The question is which of 10 crystals that contain zinc has an elastic constant C33 of 97.9 GPa, within 1.0 GPa. The elastic constant C33 is calculated with Stillinger-Weber in LAMMPS 22 Jul 2025, one candidate at a time. Earlier calculations give the volume per atom of each candidate, as listed in the table below.

\begin{tabular}{lrr}
\hline
candidate & structure & volume per atom (Å³) \\
\hline
ZnCd4TeS4 & I-4m2 & 25.290 \\
ZnHg2Te3 & I-4m2 & 31.811 \\
ZnCd3Te4 & P3m1 & 32.435 \\
Zn4HgTe5 & R3m & 29.375 \\
Zn3Se2S & I-4m2 & 21.891 \\
Zn2Cd4Se5S & P3m1 & 25.447 \\
Zn4Cd4Te5S3 & P3m1 & 27.261 \\
Zn5HgTe5Se & P3m1 & 28.152 \\
Zn3HgTe4 & P6\_3mc & 29.624 \\
Zn3CdSe4 & P3m1 & 23.920 \\
\hline
\end{tabular}

Earlier results for crystals that contain zinc show that those with a larger volume per atom mostly have a lower elastic constant C33. The choice of candidate follows this rule.

1. The first candidate is ZnCd4TeS4, with an elastic constant C33 of 92.7 GPa.
2. Since the result is too low, Zn3CdSe4 is taken next, with its smaller volume per atom of 23.920 Å³. It gives 97.4 GPa.

With this value inside the tolerance, the search is complete after two runs.